Which of 10 crystals that contain hydrogen has an elastic constant C11 of 115.62 GPa, within 3.00 GPa? Each candidate is calculated in turn. The calculations use rev-vdW-DF2 in VASP 6.6.1. Earlier calculations supply the formation energy. The table gives it for every candidate.

```
candidate	formation energy (eV/atom)
MgH2O2 (P-3m1)	-1.86
CdH2O2 (P-3m1)	-1.11
FeH2O2 (P-3m1)	-0.97
Mg3H4O5 (P-3m1)	-2.03
NiH2O2 (P-3m1)	-0.90
Cd3H4O5 (P-3m1)	-1.10
HS (P4_12_12)	-0.12
SiH (P-3m1)	0.06
Zn3H4O5 (P-3m1)	-1.24
MnH2O2 (P-3m1)	-1.15
```

Among crystals that contain hydrogen, a higher formation energy mostly goes with a lower elastic constant C11. Earlier results show this. The choice of candidate follows from it.

The first candidate is HS. Its elastic constant C11 comes out at 17.49 GPa.

The result is below the target. So a crystal with a lower formation energy comes next: MnH2O2, at -1.15 eV/atom. It yields 131.03 GPa.

Linear estimate: the target lies at a formation energy of about -1.01 eV/atom. Among those left, FeH2O2 is closest, with -0.97 eV/atom. It gives 117.44 GPa.

It matches the target of 115.62 GPa. The search stops after three runs.